The target is a shear modulus of 77.3 GPa, with a tolerance of 4.0 GPa. We compute candidates from 14 crystals of space group Fm-3m one after the other, using PBEsol in VASP 6.6.1.

Earlier calculations give the mean nearest-neighbour distance for every candidate, as the following table shows.

| candidate | mean nearest-neighbour distance (Å) |
|---|---|
| BaCaHf2O6 | 2.23 |
| Ba2ZrPdO6 | 2.18 |
| Ba2TiMnO6 | 2.10 |
| Cs2SnI6 | 3.14 |
| Cr3Si | 2.44 |
| CsKMg2F6 | 2.21 |
| Cs2VPbCl6 | 2.74 |
| Li3Ga | 2.72 |
| Fe3W | 2.50 |
| SrMgTi2O6 | 2.09 |
| MgMn6InC2 | 2.08 |
| CsLaTa2O6 | 2.20 |
| BaCaNb2O6 | 2.18 |
| Ba2FeTeO6 | 2.21 |

Among crystals of space group Fm-3m, a larger mean nearest-neighbour distance has mostly gone together with a lower shear modulus in earlier results, and the search makes use of this.

We start with CsLaTa2O6. The calculation gives 90.0 GPa. Since the result is too high, we go to a larger mean nearest-neighbour distance: BaCaHf2O6, at 2.23 Å, gives 105.9 GPa. For BaCaHf2O6 the value moves the wrong way. The mean nearest-neighbour distance guides the search only in part, and we continue. To lower the result, we pick Fe3W, whose mean nearest-neighbour distance is larger at 2.50 Å. The calculation gives 78.8 GPa. This crystal matches the target of 77.3 GPa, and the search stops after three runs.